Finding the biaxial strain in the (010) plane for a target volume per atom in Ti2SiGe (Pmma)

We look for the biaxial strain in the (010) plane at which Ti2SiGe (Pmma) has a volume per atom of 17.38 Å³. A deviation of up to 0.02 Å³ is accepted. The calculations use SCAN in VASP. The only settings that can be computed are -1, 0, +1 and +2 %.

The search starts at 0 %. The result is 17.21 Å³. The current value is too low. From physics, stretching a crystal usually gives it more volume. The search therefore moves to +2 %. This run gives 17.44 Å³. The results at 0 % and +2 % bracket the target. So +1 %, between these two, is tried next. It gives 17.37 Å³. The result lies within the tolerance. The search took three runs in total. If we interpolate between the runs, exactly 17.38 Å³ corresponds to about +1.14 %.

The table below gives each run in turn. The sequence matches the order of the work.

| strain (%) | volume per atom (Å³) |
|---|---|
| 0 | 17.21 |
| 2 | 17.44 |
| 1 | 17.37 |